For Si3Ge3SnC (Pmm2), the question is which biaxial strain in the (001) plane brings the density to 4.865 g/cm³ within 0.010 g/cm³. Calculations with r2SCAN in VASP were used to find out. The calculations were limited to the settings -3.6, -2.4, -1.2 and 0 %. Any answer therefore refers to one of these values rather than to a point in between.

A first run was made at −1.2 %, and the result is 4.710 g/cm³.

It is known that stretching a crystal usually lowers its density. As the result up to this point was too low, this pointed towards −3.6 %, which gave 4.864 g/cm³. This is within the tolerance, so the search ended here.